The aim is to identify the biaxial strain in the (001) plane for which the density of WSiGe (Cmmm) equals 11.18 g/cm³ to within 0.03 g/cm³. This is addressed by calculations with SevenNet 0.13.0 at the SevenNet-l3i5 level. The set of settings for which runs are possible is limited to -2.4, -1.2, 0, +1.2 and +2.4 %.

At 0 %, a value of 10.84 g/cm³ is obtained. Because stretching a crystal usually lowers its density, and the current value is too low, the search was moved to -1.2 %. There, 11.00 g/cm³ was obtained.

A straight line through the last two results reaches the target at about -2.5 %. The nearest available setting, -2.4 %, gives 11.18 g/cm³. The result therefore agrees with the target of 11.18 g/cm³ within the tolerance, so no further runs were made. In total, three runs were required.